Tuning the minimum direct gap of ScAl3O6 (Cm) by biaxial strain in the (100) plane

Calculations (PBEsol, GPAW 26.7.0) are used to find at which biaxial strain in the (100) plane the minimum direct gap of ScAl3O6 (Cm) equals 4.212 eV, to within 0.009 eV. Runs are possible only at the following settings: 0, +1.2, +2.4 and +3.6 %.

A first run at 0 % gives 4.391 eV. With the first value too high and the first setting already at the edge of the range, all remaining candidates lie on one side. The run at +1.2 % followed, giving 4.360 eV. Further in the same direction, at +3.6 %, a value of 4.216 eV is found. The value is within the tolerance, and the search was stopped here, after three runs.